## A search among crystals that contain oxygen for a prescribed Young's modulus

We search 11 crystals that contain oxygen for one with a Young's modulus of 125 GPa within 10 GPa, calculating Young's modulus with PBEsol in the unnamed code for one candidate at a time.

Previously calculated formation energies for all candidates are as follows.

\begin{tabular}{lr}
\hline
candidate & formation energy (eV/atom) \\
\hline
LaYAl2O6 (P4/mmm) & -3.345 \\
Sr2Ca2Bi2O (Imm2) & -1.539 \\
LuSc2AlO6 (P-6m2) & -3.321 \\
Ti3GeN4O2 (P1) & -1.529 \\
Mg4ZnO5 (C2/m) & -2.490 \\
Ba3Ga2O6 (I4/mmm) & -2.397 \\
CaGeO3 (cubic perovskite) & -2.292 \\
CaCr2O4 (I4\_1/amd) & -2.284 \\
MgSiO3 (R3c) & -2.725 \\
Mg2Zn3CdO6 (R3) & -1.780 \\
GaCuO2 (R-3m) & -1.377 \\
\hline
\end{tabular}

Previous results for crystals that contain oxygen establish a tendency for the Young's modulus to be lower where the formation energy is higher. The search makes use of this. For Ti3GeN4O2, the first candidate, the calculated Young's modulus is 83 GPa. The value falls short of the target. Mg2Zn3CdO6, whose formation energy is lower at -1.780 eV/atom, is calculated next. It gives 101 GPa. Linear estimate: formation energy of about -2.115 eV/atom. Among the remaining candidates, CaCr2O4 (-2.284 eV/atom) is nearest and yields 119 GPa. With this result, the crystal matching the target of 125 GPa is found.